The task is to determine the biaxial strain in the (0001) plane that brings the mean nearest-neighbour distance of CaIn2 (P6_3/mmc) to 3.105 Å within 0.005 Å. All runs use MACE-MPA-0 in MACE 0.3.16. The set of permitted settings is -2.4, -1.2, 0, +1.2 and +2.4 %. Runs outside this set are not possible.

The search starts at 0 %, which gives 3.050 Å. Stretching a crystal usually moves its atoms apart. With the value too low, this points to +2.4 % as the next setting. Result: 3.104 Å. The target of 3.105 Å is met within tolerance, and the search stops here.